# Tuning the density of GeBi4Te7 (P-3m1) by biaxial strain in the (0001) plane

Which biaxial strain in the (0001) plane gives GeBi4Te7 (P-3m1) a density of 7.25 g/cm³, within 0.02 g/cm³? Runs with rev-vdW-DF2 in Quantum ESPRESSO settle it. Only -3, -1.5, 0, +1.5 and +3 % are available as settings for the runs.

At 0 %, the first result is 7.43 g/cm³. So far the result is too high, and stretching a crystal usually lowers its density. The search therefore moves to +3 % and obtains 7.24 g/cm³.

That meets the target 7.25 g/cm³ within the tolerance. Search complete after two runs. Exactly 7.25 g/cm³ would require about +2.84 %, by interpolation between the runs.